# Finding the biaxial strain in the (0001) plane that gives SiGeSn2 (R3m) a chosen density

The goal here is to find the biaxial strain in the (0001) plane at which SiGeSn2 (R3m) has a density of 4.972 g/cm³, within 0.009 g/cm³. We answer this with GFN1-xTB, using tblite. The set of allowed settings is limited to 0, +1.2, +2.4 and +3.6 %.

At 0 %, the first run gives a value of 5.029 g/cm³.

At this point the value is too high. It is known that stretching a crystal usually lowers its density, so the search moves to +1.2 %. The result there is 4.970 g/cm³. That is close enough to 4.972 g/cm³, and no further runs are needed.